### Screening point defects in crystals that contain zinc for a chosen value of the maximum gap near the Fermi level

To find which of 10 point defects in crystals that contain zinc reaches a maximum gap near the Fermi level of 0.38 eV within 0.06 eV, the candidates are calculated one by one with r2SCAN in GPAW. From earlier calculations, the change in volume per atom is available for every candidate. These values appear in the table that follows.

```
candidate   crystal structure                                              defect  change in volume (%)
ZnHgTeS                   R3m                          Li-doped, cell of 28 atoms                  -1.7
Mg3ZnO4                  Pmm2  16.7% Li, +0.75% biaxial strain in the (010) plane                  -1.7
Mg2ZnCdTe4                 Cm                                              25% In                   2.3
Zn5HgSe6                   Pm                                            16.7% Cl                   7.3
CdZnS2                   P3m1                          Al-doped, cell of 36 atoms                   1.3
ZnCu2GeSe4              I-42m                                              25% Pb                  10.7
Li4Zn4As3P              P-43m                          In-doped, cell of 24 atoms                   4.7
ZnO               zinc blende                          Te-doped, cell of 32 atoms                   5.8
Zn5Cd3S8                 P3m1                                            12.5% Cl                   4.1
SrZn2P2                 P-3m1                          Au-doped, cell of 30 atoms                   0.6
```

For point defects in crystals that contain zinc, earlier results indicate that a larger change in volume per atom usually comes with a smaller maximum gap near the Fermi level. The search uses this as a guide. For Mg2ZnCdTe4 with 25% In, the first candidate, the maximum gap near the Fermi level comes out as 0.95 eV. Too high a result points to a larger change in volume per atom, and In-doped Li4Zn4As3P, at 4.7 %, is calculated next, yielding 0.99 eV. The result for In-doped Li4Zn4As3P moved away from the target, against the rule of thumb, so change in volume per atom is not all that counts. The search continues. With the value too high, Zn5HgSe6 with 16.7% Cl follows, having a larger change in volume per atom of 7.3 %. It gives 0.40 eV. The tolerance is satisfied, which identifies this crystal as the one the search was looking for.